**The biaxial strain in the (10-10) plane that gives ZnS (P6_3mc) a chosen volume per atom**

Runs with PET-OMat-S in UPET determine the biaxial strain in the (10-10) plane at which ZnS (P6_3mc) has a volume per atom of 19.8 Å³, within 0.1 Å³. Only the settings -3, -1.5, 0, +1.5 and +3 % are available for this search.

A first run at 0 % returns 20.2 Å³. So far the result is too high, and stretching a crystal usually gives it more volume. The next run therefore uses −3 % and yields 19.5 Å³. The last two runs, joined by a straight line, point to about −1.7 %. The search takes −1.5 %, the nearest available, and obtains 19.8 Å³. This result is close enough to 19.8 Å³, and the search ends after three runs.

The following table gives all runs in the order in which they were made.

```
strain (%)  volume per atom (Å³)
0                           20.2
−3                          19.5
−1.5                        19.8
```